To find the biaxial strain in the (0001) plane that gives SiGe (R-3m) a volume per atom of 20.99 Å³ (within 0.03 Å³), I ran VASP with PBEsol at several settings. We can only run it at -1, -0.5, 0, +0.5 and +1 %.

At +0.5 %, the result was 21.43 Å³. The value so far is too high. We know that stretching a crystal usually gives it more volume. So I tried 0 % next. It gives 21.26 Å³. A straight line through the last two runs reaches the target at about −0.79 %. The nearest available setting is −1 %. It gave 20.93 Å³. The target sits between what −1 % and 0 % gave. A run at −0.5 %, between them, gave 21.09 Å³. −1 % and −0.5 % are neighbours among the settings. The target of 20.99 Å³ lies between their results, but neither is within the tolerance. The closest is −1 %, with 20.93 Å³. A straight line between the two reaches the target at about −0.81 %.

For reference, this is the full list of runs in the order they were done.

```
strain (%)  volume per atom (Å³)
0.5                        21.43
0                          21.26
−1                         20.93
−0.5                       21.09
```